At which biaxial strain in the (10-10) plane does the mean nearest-neighbour distance of Ti (hcp) reach 2.72 Å, within 0.01 Å? To answer this I ran calculations with LDA in GPAW. Only the settings -2.4, -1.6, -0.8 and 0 % can be run, and no values in between.

The calculation at 0 %, the first of the series, gave 2.80 Å. With the result too high, I relied on the fact that stretching a crystal usually moves its atoms apart. That points towards -1.6 %, which gave 2.75 Å. Drawing a straight line through the last two results, one arrives at about -2.56 %. The closest setting available is -2.4 %, and it gave 2.72 Å. As this is within the tolerance, no further runs were needed. The search took three runs in total.